The electron affinity of HfNF (half-Heusler) as a function of thickness of a film with (110) faces

We search for the thickness of a film with (110) faces that brings the electron affinity of HfNF (half-Heusler) to 1.843 eV, with a tolerance of 0.007 eV. Each run uses PBEsol in VASP. Only the settings 5.4, 9.1, 12.7 and 16.3 Å are available for runs.

We start at 9.1 Å and obtain 1.927 eV. Since the value is too high and the direction is unknown, we try 12.7 Å. This gives 1.859 eV.

The step helped but was too small. At 16.3 Å the result is 1.841 eV. This meets the target of 1.843 eV within the tolerance, and the search stops.